I wanted one of 14 single layers with a work function of 4.95 eV, within 0.04 eV. The candidates were calculated one by one with PBEsol in Quantum ESPRESSO 7.5. Here is the mean nearest-neighbour distance for each candidate, taken from earlier calculations:

```
candidate	mean nearest-neighbour distance (Å)
TaSnTe2S2	2.61
FeRuCS	2.05
VF3	1.94
TiS2	2.40
TiWSe4	2.52
Ta2WMoS8	2.41
TaWTe4	2.74
NbWSe2S2	2.45
TiSe2	2.53
TiTe2	2.74
HfNbSe4	2.61
MoTe2	2.71
Cr3S4	2.35
MnFeP2S6	2.13
```

Among single layers, the earlier data show mean nearest-neighbour distance and work function mostly moving in opposite directions: a larger mean nearest-neighbour distance usually means a smaller work function. The choice of candidates follows that.

Cr3S4 comes first, at 5.31 eV.

That's too high, so next is a crystal with a larger mean nearest-neighbour distance: TaSnTe2S2, at 2.61 Å. It gives 4.93 eV.

This one meets the target of 4.95 eV, so the search ends here after two runs.